**Finding the biaxial strain in the (0001) plane that gives Cu3TeS3Cl (R3m) a target volume per atom**

The aim was a volume per atom of 20.708 Å³ for Cu3TeS3Cl (R3m), to within 0.040 Å³, by adjusting the biaxial strain in the (0001) plane. The calculations used PBE in VASP. No settings other than -1.6, -0.8, 0, +0.8 and +1.6 % can be used for the runs.

At 0 %, the calculation gives 20.625 Å³.

Because stretching a crystal usually gives it more volume, and the current value is too low, the appropriate next step is +0.8 %. The run there gives 20.840 Å³. This concludes the search without success. The results for 0 % and +0.8 % lie on either side of the target of 20.708 Å³, and no setting exists between them, but both miss the tolerance. Closest is 0 %, which gives 20.625 Å³. Linear interpolation puts the target at approximately +0.31 %.